### Density of states near the Fermi level among crystals of space group Pmmm that contain silicon

Among 8 crystals of space group Pmmm that contain silicon, one is sought whose density of states near the Fermi level equals 0.449 states/eV per atom, to within 0.010 states/eV per atom. Candidates are calculated one after another with LDA, using SIESTA 5.4.2. The calculations rest on crystal structures obtained beforehand by relaxation with r2SCAN.

The table below gives the mean atomic mass, known in advance, for every candidate.

| candidate | mean atomic mass (u) |
|---|---|
| Ti3TaSi2Ge2 | 65.7 |
| Ti3VSi2Ge2 | 49.5 |
| ZrTi2VSi4 | 43.8 |
| Ti3NbSi2Ge2 | 54.7 |
| Ti3WSi2Ge2 | 66.1 |
| NbV3Si4 | 44.8 |
| Ta3NbSi4 | 93.5 |
| Ti3NbSi4 | 43.6 |

In crystals of space group Pmmm that contain silicon, a higher mean atomic mass has usually been associated with a lower density of states near the Fermi level. This observation, limited to crystals of space group Pmmm that contain silicon, guides the order in which candidates are examined. The first calculation concerns Ti3NbSi2Ge2 and yields a density of states near the Fermi level of 0.618 states/eV per atom. The value lies above the target. The next candidate is therefore Ta3NbSi4, with a higher mean atomic mass of 93.5 u, and its calculation yields 0.415 states/eV per atom. As the result is too low, Ti3WSi2Ge2 is chosen next, its mean atomic mass of 66.1 u being lower. It produces 0.590 states/eV per atom. The search ended without a match. The results obtained and the rule that guided the search indicate that the sought crystal would have a mean atomic mass between 66.1 u and 93.5 u, yet none of the remaining candidates falls within that range. The closest result was that of Ta3NbSi4, at 0.415 states/eV per atom.